**Control of the density of La2AlRuO6 (P4/mmm) through the pressure**

We sought the pressure at which the density of La2AlRuO6 (P4/mmm) reaches 7.631 g/cm³, within 0.030 g/cm³. The density was calculated with PET-OMAD-S in UPET. Only 0, 4, 8, 12 and 16 GPa are available as settings for the runs.

The run at 16 GPa gives 7.760 g/cm³. The current result is too high. Because pressure raises the density, the search moved to 12 GPa, which gave 7.627 g/cm³. The target was 7.631 g/cm³, and this result is within the tolerance. The search ended after two runs.